# A search for a target in-plane stress of Ti2BrN (P-6m2) by adjusting the biaxial strain in the (0001) plane

The question here is which biaxial strain in the (0001) plane brings the in-plane stress of Ti2BrN (P-6m2) to 3.383 GPa within 0.700 GPa. It is answered with PBE calculations in Quantum ESPRESSO 7.5. The choice is limited to -2, -1, +1 and +2 %, because runs were possible only at these settings.

The search begins at −1 %, and the result there is −3.447 GPa. Up to this point the value was too low. It is known that more stretching needs more tensile stress, so the search moved to +1 % and obtained 3.150 GPa. This is within the tolerance, so the search ended after two runs.